We determine, with PBEsol in VASP, the thickness of a film with (10-10) faces at which GaSb (wurtzite) attains an ionisation energy of 4.99 eV to within 0.03 eV. The underlying crystal structures were obtained by relaxation with r2SCAN. Calculations are available only at 3.8, 7.6, 11.4 and 15.2 Å.

Starting at 7.6 Å gives 4.58 eV. This is too low, and one run does not show the direction, so a second run follows at 15.2 Å. It gives 4.45 eV.

Reversing direction to 3.8 Å yields 4.99 eV. The result lies within tolerance, so the search stops after three runs.